The question is which of 15 crystals of four elements has a bulk modulus of 111 GPa, to within 9 GPa. Candidates are calculated one after the other with PET-OMat-S in UPET.

Earlier calculations give the mean nearest-neighbour distance of each candidate. The values are listed below.

\begin{tabular}{lrr}
\hline
candidate & structure & mean nearest-neighbour distance (Å) \\
\hline
Hf2Ti2ZnAu & Cm & 2.8404 \\
TiNbCN & I4\_1md & 2.1458 \\
Ni5Ru3Si2Ge2 & P3m1 & 2.4215 \\
Fe2Ni4PdIr & Pmmm & 2.5177 \\
Mn5HgTe4Se2 & P3m1 & 2.6643 \\
TiTaAlRu & P4mm & 2.7002 \\
MnFe2Ni3Pd2 & Pmm2 & 2.5257 \\
Zn2GeSnAs4 & Aem2 & 2.4840 \\
Zr2CrMo5N8 & P2/m & 2.1588 \\
GaInAsP & P3m1 & 2.4649 \\
Cu3Ag2BrCl4 & R3m & 2.4105 \\
Ni3PdSi2Sn2 & Pm & 2.3878 \\
Pb8TeSe3S4 & Pm & 3.0469 \\
Fe8Si6GeSn & R3 & 2.3158 \\
PdPtSiGe & Pm & 2.4823 \\
\hline
\end{tabular}

Earlier results for crystals of four elements show that the mean nearest-neighbour distance and the bulk modulus mostly move in opposite directions. This trend guides the choice of candidates. The first candidate is Zn2GeSnAs4. Its bulk modulus comes out as 53 GPa. The result is below the target. Moving to a smaller mean nearest-neighbour distance leads to Fe8Si6GeSn, whose mean nearest-neighbour distance is 2.3158 Å. The calculation gives 179 GPa. A straight line through the last two results puts the target at a mean nearest-neighbour distance of about 2.4066 Å. Of the remaining candidates, Cu3Ag2BrCl4 comes nearest, with 2.4105 Å. It gives 40 GPa. A linear estimate from the last two results places the target near a mean nearest-neighbour distance of 2.3621 Å. The closest remaining candidate is Ni3PdSi2Sn2, at 2.3878 Å. Its result is 118 GPa. It meets the target of 111 GPa within the tolerance. The search ends after four runs.